Matching the band gap to a target across crystals of three elements

Which of 11 crystals of three elements has a band gap of 3.082 eV, within 0.100 eV? The band gap is calculated with MS0 in VASP, one candidate at a time. Relaxation of the structures had been done earlier, with r2SCAN+D3(BJ). The mean atomic mass of each candidate, known beforehand, is listed below.

\begin{tabular}{lr}
\hline
candidate & mean atomic mass (u) \\
\hline
SnTeSe (P2\_1/m) & 108 \\
ZnSi2H6 (P2\_1/c) & 14 \\
HfSnS4 (P-3m1) & 71 \\
Te6H2C7 (P-1) & 57 \\
ZrHfS4 (P-3m1) & 66 \\
H2Se6C7 (P-1) & 37 \\
HfPtS4 (P-3m1) & 84 \\
H2C7S6 (P-1) & 19 \\
TiTeSe (P2\_1/m) & 85 \\
ZnH6C2 (P2\_1/c) & 11 \\
ZnGe2H6 (P2\_1/c) & 24 \\
\hline
\end{tabular}

Among crystals of three elements, a higher mean atomic mass has mostly gone with a smaller band gap in earlier results, and the search uses this.

ZrHfS4 comes first and gives 1.250 eV. The result is below the target. We move to a lower mean atomic mass and take ZnGe2H6 (24 u), which gives 2.946 eV. A straight line through the last two results puts the target at a mean atomic mass of about 21 u. Nearest among the rest is H2C7S6 (19 u), which gives 1.616 eV. Against the rule of thumb, the value for H2C7S6 is further from the target. The mean atomic mass is clearly not the whole story. Since that is too low, ZnH6C2, with a lower mean atomic mass of 11 u, is next. Result: 4.812 eV. A straight line through the last two results gives a target mean atomic mass of about 15 u. ZnSi2H6, at 14 u, is the closest one left and yields 3.024 eV. Done: ZnSi2H6, with 3.024 eV.